# Screening crystals that contain oxygen by mean nearest-neighbour distance

The task: find one of 13 crystals that contain oxygen whose mean nearest-neighbour distance is 2.10 Å, within 0.02 Å. We calculate candidates one by one with rigid-ion Morse in LAMMPS. The table gives the known mean atomic mass of each candidate.

| candidate | mean atomic mass (u) |
|---|---|
| MgZn7O8 (Cm) | 38 |
| Sr3CaAl6O13 (R3m) | 29 |
| Ba2CaTi3O9 (P-3m1) | 40 |
| GeO2 (R32) | 35 |
| Zr2GeO6 (P-3m1) | 39 |
| TiSiO4 (F222) | 23 |
| Mg3ZnGe2O8 (P-3m1) | 29 |
| Sr6ZrO8 (Fm-3m) | 50 |
| Ba3CaTi4O12 (Im-3m) | 42 |
| SnO2 (P6_422) | 50 |
| Al2O3 (C2/m) | 20 |
| Ba2SrZr3O9 (P-3m1) | 52 |
| Sr2Li2Mg2O5 (P-3m1) | 29 |

Earlier results for crystals that contain oxygen show that those with a higher mean atomic mass mostly have a larger mean nearest-neighbour distance. We use this to guide the choice.

First we calculate Ba2CaTi3O9. We get 2.13 Å.

The result lies above the target. The next candidate needs a lower mean atomic mass. We take Zr2GeO6 (39 u) and get 2.09 Å.

That matches the target of 2.10 Å, and we stop here after two runs.